The aim was to find the biaxial strain in the (0001) plane at which the band gap of Sb2S3 (R-3m) reached 0.25 eV, within 0.01 eV. This was done with PBE calculations in ABINIT 10.8.3. These calculations were based on structures that had earlier been relaxed with PBE+D3(BJ). The calculations were restricted to the settings -2.4, -1.2, 0 and +1.2 %, and no other values were accessible.

The first value obtained, at 0 %, was 0.21 eV. The value was too low. Since one run alone did not show which way to go, a second run followed at -2.4 %, giving 0.29 eV. A straight line through the last two runs reached the target at about -1.2 %. The nearest available setting was -1.2 %, which gave 0.25 eV. This met the target within the tolerance, which concluded the search.

The table below collects every run from this section, in the order in which they were performed.

| strain (%) | band gap (eV) |
|---|---|
| 0 | 0.21 |
| -2.4 | 0.29 |
| -1.2 | 0.25 |